# Picking out one of the crystals of space group P1 by its minimum direct gap

Let's find which of 12 crystals of space group P1 reaches a minimum direct gap of 1.45 eV, within 0.20 eV. The minimum direct gap of each candidate comes from r2SCAN in the unnamed plane-wave code, one at a time. The table below lists the volume per atom for every candidate, taken from earlier calculations.

```
candidate       volume per atom (Å³)
Ag2H6SeSO10                   11.633
TaNbS5                        23.168
PtSi3P2                       17.148
Na2H6SeSO10                   11.082
AlInCu2SeS3                   20.513
GaInSiGeO7                    11.443
ScInSiGeO7                    12.227
ZnAg2GeTe2Se2                 27.565
Mg4Se3S5                      22.078
LuYAl6O12                     10.910
ScAlGa4In2Se12                24.288
AlTlCu2SeS3                   21.023
```

So for crystals of space group P1, the earlier results suggest a rule: when the volume per atom is larger, the minimum direct gap is mostly smaller. We use that to pick candidates.

We start with LuYAl6O12, and its minimum direct gap comes out at 4.83 eV.

Too high. We go to a larger volume per atom and take TaNbS5, whose volume per atom is 23.168 Å³. That gives 0.70 eV.

If we draw a straight line through the last two points, the target sits at a volume per atom near 20.942 Å³. The closest remaining candidate is AlTlCu2SeS3, at 21.023 Å³, which gives 0.28 eV.

The rule of thumb doesn't hold for AlTlCu2SeS3: the result got further from the target, so other things matter besides the volume per atom. Since that's too low, we look for a smaller volume per atom. For PtSi3P2 the volume per atom is 17.148 Å³, and the result is 1.39 eV.

This result falls within the tolerance, which makes this crystal the one being looked for.